# Selecting from crystals of two elements by effective hole mass

Among 10 crystals of two elements, one with an effective hole mass of 1.4 mₑ, within 0.1 mₑ, is sought. Candidates are calculated one at a time with PBE in SIESTA. Structural relaxation had been carried out separately, with PBEsol.

The table below lists the band gap of every candidate, taken from earlier calculations.

```
candidate       band gap (eV)
SnS2 (Fd-3m)             1.14
In2S3 (R-3c)             0.54
Al2S3 (R-3c)             2.46
Mg3As2 (Pn-3m)           0.63
Ga2S3 (R-3c)             0.51
Si9Ge (I-4m2)            0.51
Ta2O5 (Pmmn)             2.07
Li2S3 (Cmc2_1)           1.47
Al4C3 (R-3m)             1.28
HfS2 (Pca2_1)            1.06
```

In crystals of two elements, as earlier results show, the effective hole mass mostly rises with the band gap, being larger where the band gap is larger, and the choice follows this. The first candidate is In2S3, with an effective hole mass of 0.7 mₑ. The result is too low, which points to a larger band gap. The next candidate is therefore Li2S3, with a band gap of 1.47 eV, and it gives 1.2 mₑ. A straight line through the two latest results suggests a band gap near 1.84 eV. The remaining crystal closest to it is Ta2O5 (2.07 eV), with a result of 2.1 mₑ. The search ends here. Its guiding rule and the values found so far require a band gap between 1.47 eV and 2.07 eV, a range that none of the untried candidates occupies. The closest value, 1.2 mₑ, was found for Li2S3.